Calculations with PET-MAD-S 1.6+D3(BJ) in UPET were used to establish at which pressure the lattice parameter a of AlP (zinc blende) comes to 5.39 Å, with a tolerance of 0.01 Å. Of all conceivable settings, runs are possible only at 0, 1, 2 and 3 GPa.

The first run, at 1 GPa, gave 5.43 Å. As the result is too high and pressure usually shortens the lattice parameters, the search was moved accordingly. With 3 GPa, 5.39 Å was obtained. The target of 5.39 Å is thereby met within the tolerance, and the search was stopped.